Calculations with MACE-MPA-0 in MACE were used to determine at which share of P replaced by As the mean nearest-neighbour distance of InP (zinc blende) came to 2.6051 Å, within 0.0050 Å. Runs were possible at 0, 25, 50, 75 and 100 % and at no intermediate or further settings.

The first value obtained, at 50 %, was 2.6163 Å. The value was too high. Since one run alone did not show which way to go, a second run followed at 25 %, giving 2.6022 Å. That value was close enough to 2.6051 Å, and no further runs were made. In total the search took two runs.